# Setting the biaxial strain in the (100) plane so that ZnSiAs2 (I-42d) has the required volume per atom

Task: determine the biaxial strain in the (100) plane for which the volume per atom of ZnSiAs2 (I-42d) equals 20.880 Å³ to within 0.030 Å³, using PBEsol calculations in Quantum ESPRESSO. The runs are restricted to -3, -2, -1 and 0 %, and no other settings are available.

A first calculation at 0 % yields 21.325 Å³. So far the result is too high, and stretching a crystal usually gives it more volume. This points to -2 %, where we obtain 20.878 Å³. This is within the tolerance of the target, so the search ends here.